# On the mean nearest-neighbour distance of crystals that contain platinum and the search for a target value

A crystal with a mean nearest-neighbour distance of 2.6837 Å within 0.0100 Å is sought among 12 crystals that contain platinum. The calculations, performed one candidate at a time, employ PBEsol in GPAW.

The mean atomic mass of each candidate, already known, is listed below.

```json
[
  {"candidate": "Pt2Mo (Immm)", "mean atomic mass (u)": 162},
  {"candidate": "PdPtBiSb (P3m1)", "mean atomic mass (u)": 158},
  {"candidate": "TiNb2Cu6Pt (P4mm)", "mean atomic mass (u)": 81},
  {"candidate": "TiPtSi4 (Amm2)", "mean atomic mass (u)": 59},
  {"candidate": "Sc2GaPt8Sb (R3m)", "mean atomic mass (u)": 154},
  {"candidate": "AuPt (R-3m)", "mean atomic mass (u)": 196},
  {"candidate": "CuPt3 (P-6m2)", "mean atomic mass (u)": 162},
  {"candidate": "ZrPtGe2 (Pmc2_1)", "mean atomic mass (u)": 108},
  {"candidate": "PtSeS (P2_1/c)", "mean atomic mass (u)": 102},
  {"candidate": "Ga3Au2Pt (C2)", "mean atomic mass (u)": 133},
  {"candidate": "FeNiPt2 (P4/mmm)", "mean atomic mass (u)": 126},
  {"candidate": "PtTeO (P3m1)", "mean atomic mass (u)": 113}
]
```

Among crystals that contain platinum, previous calculations indicate that a higher mean atomic mass generally accompanies a larger mean nearest-neighbour distance, and the selection is made accordingly.

We begin with PtSeS, for which the mean nearest-neighbour distance comes out as 2.3029 Å.

This result is too low, so a crystal with a higher mean atomic mass is chosen next: AuPt, with a mean atomic mass of 196 u. It gives 2.8202 Å.

The result being too high, the search proceeds to Pt2Mo, whose mean atomic mass of 162 u is lower. It returns 2.7152 Å.

The linear estimate based on the preceding two results gives a mean atomic mass of roughly 152 u. We therefore calculate Sc2GaPt8Sb (154 u), the closest remaining candidate, and obtain 2.6984 Å.

This result is too high, so a crystal with a lower mean atomic mass is chosen next: Ga3Au2Pt, with a mean atomic mass of 133 u. It gives 2.5721 Å.

After five runs, no crystal satisfying the criterion was identified. The closest result is 2.6984 Å for Sc2GaPt8Sb. According to the guiding rule and the data collected, the sought crystal should exhibit a mean atomic mass between 133 u and 154 u, and none of the candidates not yet examined lies there.